**Searching among crystals of space group Pmm2 that contain oxygen for a wanted band gap**

Among 9 crystals of space group Pmm2 that contain oxygen, I searched for the one whose band gap is 0.9 eV, with a tolerance of 0.1 eV. I calculated the band gap for each candidate in turn using rev-vdW-DF2 in VASP. For each candidate, the formation energy is known from earlier calculations, as shown in the following table.

<table>
<tr><th>candidate</th><th>formation energy (eV/atom)</th></tr>
<tr><td>NbInPb2O6</td><td>-1.968</td></tr>
<tr><td>ScTaPb2O6</td><td>-2.556</td></tr>
<tr><td>TaSn2SbO6</td><td>-1.811</td></tr>
<tr><td>TaInPb2O6</td><td>-2.009</td></tr>
<tr><td>TaSn2BiO6</td><td>-1.825</td></tr>
<tr><td>Cr2SBr2O</td><td>-1.060</td></tr>
<tr><td>Cr2SeBr2O</td><td>-0.883</td></tr>
<tr><td>VInPb2O6</td><td>-1.841</td></tr>
<tr><td>VCrCl2O2</td><td>-1.837</td></tr>
</table>

Earlier results for crystals of space group Pmm2 that contain oxygen show that those with a higher formation energy mostly have a smaller band gap. I used this to guide my choice. I began the search with TaInPb2O6 and obtained 2.6 eV. Since the result was above the target, I moved to a higher formation energy and tried Cr2SBr2O (-1.060 eV/atom), which gave 0.2 eV. This was too low, so I chose a crystal with a lower formation energy next: TaSn2SbO6, whose formation energy is -1.811 eV/atom. It gave 0.9 eV. This crystal matches the target of 0.9 eV within the tolerance, which ended my search.